Screening crystals of space group P2_1/c for a target minimum direct gap

The question is which of 11 crystals of space group P2_1/c has a minimum direct gap of 3.1 eV, within 0.1 eV. The minimum direct gap is calculated for one candidate at a time with HSE06 in VASP 6.6.1. Prior to these calculations, the geometries were relaxed using another method, PBE+D3(BJ). The mean atomic mass is already known for every candidate and is listed below.

```
candidate	mean atomic mass (u)
TaCl5	59.70
As2Se3	77.35
AsCl5	42.03
As2S3	49.20
NbCl5	45.03
PCl5	34.70
SiSe2	62.01
NaBH4O4	10.18
P2Se3	59.77
CuTe2Cl	88.55
SiS2	30.74
```

The choice was guided by a trend seen in earlier results for crystals of space group P2_1/c: a higher mean atomic mass mostly comes with a smaller minimum direct gap. For NbCl5, taken as the first candidate, 3.3 eV is obtained. The value is too high. A candidate with a higher mean atomic mass, TaCl5 at 59.70 u, was calculated next and yields 4.0 eV. Against expectation from mean atomic mass, the result for TaCl5 is further off. Thus mean atomic mass is not all that counts, and the search proceeds. As the result is above the target, As2Se3 was chosen next for its higher mean atomic mass (77.35 u). This gives 1.8 eV. A straight line through the last two results puts the target at a mean atomic mass of about 66.92 u. Of the remaining candidates, SiSe2 comes nearest (62.01 u), and it gives 3.1 eV. With the target of 3.1 eV matched within tolerance, the search ends at this crystal after four runs.